At which thickness of a film with (110) faces does the electron affinity of PbSe (rock salt) come to 3.2 eV, within 0.1 eV? I answered this with calculations using rSCAN in VASP. Prior to these calculations, the crystal structures were relaxed with PBE. Only 4.4, 8.8, 13.2 and 17.6 Å can be used as settings.

Starting at 8.8 Å, I obtain 3.6 eV.

This is above the target, and a single run does not show which way to go, so I made a second run at 4.4 Å. It gives 3.2 eV.

The value is within the tolerance, so the search was complete after two runs.